The aim was to find the biaxial strain in the (0001) plane at which the in-plane stress of Fe3Co10Pt (P3m1) reached 7.689 GPa within 0.900 GPa. This was determined from PBEsol calculations in the unnamed code. The grid of settings comprised -2, -1, +1 and +2 % only.

At +1 %, the initial calculation yielded 4.305 GPa.

The run so far had given a value that was too low. The next setting, +2 %, was taken on the side indicated because more stretching needs more tensile stress. It yielded 8.084 GPa. The result met the target of 7.689 GPa within the tolerance, so no further runs were made.